## On the choice of pressure that gives MgCu2SiO4 (P-3m1) a desired lattice parameter a

The question here is at which pressure the lattice parameter a of MgCu2SiO4 (P-3m1) reaches 2.9094 Å, within 0.0040 Å, and calculations with rigid-ion Morse in LAMMPS 22 Jul 2025 are used to answer it. The calculations, however, can be carried out only at the settings 0, 3, 6 and 9 GPa, and the answer must therefore be sought among these values.

At 0 GPa, the starting point, the result is 2.9797 Å. It is known that pressure usually shortens the lattice parameters. With the current value too high, this fixes the side on which the search must continue, and the run with 6 GPa returned 2.9303 Å. Taking the last two results as lying on a straight line gives an estimate of about 8.5 GPa for the target. The closest setting available is 9 GPa, where the calculation gives 2.9086 Å. The value is within the tolerance, so the search stops at this point.